The task is to find the pressure at which Ru (hcp) has a change in volume per atom of -4.1 %, to within 0.1 %. The calculations use PBEsol in VASP. The calculations can be set up for the following settings and no others: 4, 8, 12 and 16 GPa.

The search begins at 4 GPa, with a result of -1.1 %. The first result, taken at an end of the range, was too high. This leaves only one direction open. Running with 8 GPa gives -2.1 %. The linear estimate from the last two runs is about 16.0 GPa. We use the closest setting, 16 GPa, and get -4.1 %. The value is close enough to the target, so the search ends after three runs.

All runs from this section are collected in the following table in the order they were carried out.

```
pressure (GPa)	change in volume (%)
4	-1.1
8	-2.1
16	-4.1
```